# On the pressure at which Ba2ZrTiO6 (P4/mmm) attains a set band gap

At which pressure does the band gap of Ba2ZrTiO6 (P4/mmm) come to 1.861 eV, within 0.007 eV? Calculations with PBEsol, run in VASP, are used to answer this. No settings other than 0, 3, 6 and 12 GPa are available for runs.

At 3 GPa, the first result is 1.832 eV.

Too low. Since one run does not show which way to go, 12 GPa is tried next and gives 1.928 eV.

A linear estimate from the last two runs puts the target near 5.7 GPa. The closest setting available is 6 GPa, which gives 1.866 eV.

This is close enough to the target. The search was completed in three runs.

A summary of every run is given below, in the order of execution.

| pressure (GPa) | band gap (eV) |
|---|---|
| 3 | 1.832 |
| 12 | 1.928 |
| 6 | 1.866 |